Which strain along [010] under uniaxial stress brings the volume per atom of Al3As2P (Imm2) to 22.46 Å³? We accept results within 0.01 Å³. Each run is done with SIESTA 5.4.2 at the PBE+D3 level. The list of possible settings is fixed: -1.5, -1, -0.5 and 0 %. Runs at other settings are not possible.

The first run, at −0.5 %, gives 22.40 Å³. The search stands at a value that is too low. It is known that stretching a crystal usually gives it more volume. Following that, the next setting is 0 %. It gives 22.46 Å³. That is within the tolerance of the target. The search ends here.